Using PBE in VASP, we search for the biaxial strain in the (0001) plane that brings the volume per atom of WMo3N4 (P-3m1) to 10.58 Å³, accepting any result within 0.03 Å³. We can run the calculation at 0, +1.5, +3 and +4.5 %, but not at settings between these values.

A first run at 0 % yields 10.15 Å³. Our current value was too low. Physics helps here: stretching a crystal usually gives it more volume. That fixes the side of the next setting, +3 %, and the run there gave 10.59 Å³. With 10.59 Å³ at +3 %, the target is reached, and the search is complete after two runs.